The task is set for Si (diamond). At which strain along [111] under uniaxial stress does its mean nearest-neighbour distance come to 2.317 Å, within 0.002 Å? Calculations with r2SCAN in VASP are used to answer this. Available settings: -3, -2, -1 and 0 %. No other settings can be run.

The search is started at -2 %. The result is 2.328 Å. The present value is too high. The side to search is set by a known relation: stretching a crystal usually moves its atoms apart. Accordingly -3 % is used. It yields 2.316 Å. This is within the tolerance, and the search ends. An interpolation between the runs places exactly 2.317 Å at about -2.92 %.